Screening crystals that contain germanium for a given Young's modulus

Target: a Young's modulus of 36.21 GPa, within 6.00 GPa, among 9 crystals that contain germanium. Candidates are computed one by one using SevenNet-0 in SevenNet. Below are the formation energies of the candidates, as found in earlier calculations.

| candidate | formation energy (eV/atom) |
|---|---|
| Ti3CoPd2Ge3 (Amm2) | -0.707 |
| CdRh2Ge2Pb (Cm) | -0.230 |
| Ge6TeSe5 (Cm) | -0.218 |
| W2MoSi3Ge3 (Cm) | -0.254 |
| TaSi4Ge5 (I-4m2) | 0.204 |
| Hf2SiGeO8 (C2/m) | -2.759 |
| ZrSi3Ge2N8 (C2) | -0.684 |
| InGe (zinc blende) | 0.163 |
| Zn2CuGeO4 (R3m) | -1.097 |

Among crystals that contain germanium, a higher formation energy has mostly gone with a lower Young's modulus in earlier results. The choice follows this.

The first candidate is Ti3CoPd2Ge3, with a Young's modulus of 92.85 GPa. Since the value is too high, we pick Ge6TeSe5 with its higher formation energy (-0.218 eV/atom) and obtain 29.70 GPa. The last two results, joined by a straight line, suggest a formation energy of roughly -0.268 eV/atom. The remaining candidate nearest to it, W2MoSi3Ge3 at -0.254 eV/atom, yields 146.77 GPa. Above the target, hence CdRh2Ge2Pb next, whose formation energy of -0.230 eV/atom is higher. Result: 40.48 GPa. That is within tolerance. This crystal is the one looked for, and the search ends.